A screen of crystals that contain silicon by minimum direct gap

Among 12 crystals that contain silicon, the search looks for one with a minimum direct gap of 1.67 eV (within 0.20 eV). Each candidate is calculated separately with LAK in VASP. Structural relaxation was done beforehand with PBEsol, and the values here were calculated on those structures. Each candidate's mean atomic mass was available from the start and is listed below.

```json
[
  {"candidate": "HfSiO4", "structure": "Fmmm", "mean atomic mass (u)": 45},
  {"candidate": "HfSiO4", "structure": "C2", "mean atomic mass (u)": 45},
  {"candidate": "Si3GeO8", "structure": "Immm", "mean atomic mass (u)": 24},
  {"candidate": "SnSiO4", "structure": "Pc", "mean atomic mass (u)": 35},
  {"candidate": "SiGe2", "structure": "Imm2", "mean atomic mass (u)": 58},
  {"candidate": "WSi2", "structure": "P6_222", "mean atomic mass (u)": 80},
  {"candidate": "LuYSi2O7", "structure": "C2", "mean atomic mass (u)": 39},
  {"candidate": "Si5Ge6Sn", "structure": "C2", "mean atomic mass (u)": 58},
  {"candidate": "ZnSiN2", "structure": "R3m", "mean atomic mass (u)": 30},
  {"candidate": "Si2SnO6", "structure": "C222", "mean atomic mass (u)": 30},
  {"candidate": "SiO2", "structure": "P1", "mean atomic mass (u)": 20},
  {"candidate": "RuSi", "structure": "P2_13", "mean atomic mass (u)": 65}
]
```

Among crystals that contain silicon, earlier results suggest that the minimum direct gap mostly falls as the mean atomic mass rises. The search uses this to choose the next candidate.

The first candidate is SiO2, and its minimum direct gap comes out as 6.28 eV.

The last result is too high, so a crystal with a higher mean atomic mass is next: SiGe2, whose mean atomic mass is 58 u. It gives 1.64 eV.

With this result the search is complete. It took two runs in total.